Pressure as a route to a target change in volume per atom in HfSn3F10 (Pmmm)

This search looks for the pressure at which the change in volume per atom of HfSn3F10 (Pmmm) equals -10.16 %, to within 0.40 %. All runs are done with PET-OMAD-S in UPET. A run can be set up at 3, 6, 9 and 12 GPa, but not at any other setting.

The search starts at 9 GPa. The result is -8.29 %. The value lies above the target. Since the direction is not yet known, a second run follows at 12 GPa. It gives -10.31 %. That meets the target within the tolerance, so the search finishes with two runs.